Finding a target band gap among crystals of space group C2

We now ask which of 12 crystals of space group C2 has a band gap of 4.68 eV, within 0.20 eV. The band gap is calculated with PBE in VASP, one candidate at a time. The following table gives the volume per atom for each candidate, as obtained in earlier calculations.

| candidate | volume per atom (Å³) |
|---|---|
| YScSi2O7 | 12.48 |
| Ta3Si5Ge | 14.95 |
| Sb2AsPO10 | 13.48 |
| NaYC2O6 | 12.48 |
| Nb4AsN3 | 12.76 |
| In3Au7 | 19.39 |
| LaYTa2O8 | 13.31 |
| Lu2Y2SO5 | 16.15 |
| Al2Cu2TeSe3 | 23.66 |
| Ga2In2As3P | 25.71 |
| MgHfTa2O8 | 11.26 |
| Cd4Sb6ICl | 34.57 |

Earlier results for crystals of space group C2 show that those with a larger volume per atom mostly have a smaller band gap. We use this to guide the choice of candidates.

We begin with Lu2Y2SO5, which gives 3.54 eV.

That lies below the target, so we look for a smaller volume per atom. The choice is YScSi2O7, whose volume per atom is 12.48 Å³, and the result is 4.61 eV.

This is close enough to the target, so we have found the crystal in question.